The question addressed here is at which strain along [001] under uniaxial stress the mean nearest-neighbour distance of Li2TiNiS4 (P2/m) comes to 2.3625 Å, allowing a deviation of 0.0006 Å. Calculations with PBEsol, run in VASP, are used to answer it. Runs can be carried out at -2, -1, 0, +1 and +2 % and at no other settings.

At +2 %, the starting point, the calculation yields 2.3614 Å.

The search began at one end of the settings, where the result turned out too low. Only one direction was left open after that, and the following run, at +1 %, gave 2.3645 Å.

Between the neighbouring settings +1 % and +2 % the result passes the target of 2.3625 Å, but neither of them lands within the tolerance, and no setting satisfies the search. The nearest result belongs to +2 %, with 2.3614 Å. Interpolating linearly between the two gives an estimate of about +1.6 %.